For EuNi2As2 (I4/mmm), the question is what biaxial strain in the (001) plane gives a mean nearest-neighbour distance of 2.5313 Å, within 0.0020 Å. Runs at different settings were calculated in VASP 6.6.1 with PBE. It should be kept in mind that runs are possible only at -1.6, -0.8, 0, +0.8 and +1.6 %.

Starting at 0 %, the calculated value is 2.5385 Å. The current result is too high. From physics it is known that stretching a crystal usually moves its atoms apart. Following this, the next run used -1.6 % and gave 2.5234 Å. From the last two runs, a straight line would reach the target near -0.76 %. Since the nearest available setting is -0.8 %, the next run uses it and gives 2.5308 Å. This meets the target of 2.5313 Å within the tolerance, and the search ends.